To find the pressure for which the band gap of CaAl2SnO6 (R32) is 1.274 eV (within 0.009 eV), I ran a series of vdW-DF-cx calculations in VASP. The crystal structures had been relaxed with r2SCAN before these calculations. Only 0, 5, 10 and 15 GPa can be used as settings.

I started at 15 GPa, which gives 1.325 eV. First run: an extreme setting, and the value is too high. There is nothing further out in that direction, so the search moves the other way. 5 GPa gives 1.211 eV. Drawing a straight line through the two most recent results puts the target at roughly 10.5 GPa. The nearest setting I can use is 10 GPa. It gives 1.268 eV. This is within the tolerance of the target, so I stopped the search here.